## ZnSe (zinc blende): thickness of a film with (110) faces needed for a chosen minimum direct gap

Goal: find the thickness of a film with (110) faces at which the minimum direct gap of ZnSe (zinc blende) reaches 2.738 eV, within 0.040 eV. Calculations with HSE06 in VASP answer this. Geometries come from an earlier relaxation with PBE. Possible settings: 4.1, 8.1, 12.2 and 16.2 Å only.

A first calculation at 8.1 Å yields 2.897 eV. The result lies above the target, so a second run at 4.1 Å is needed to find the direction. It gives 3.420 eV.

The last change moved away from the target, so 16.2 Å, on the other side, is next and gives 2.609 eV. The results at 8.1 Å and 16.2 Å bracket the target. A run at 12.2 Å, in between, gives 2.712 eV. The search ends with this run, as the result lies within the tolerance.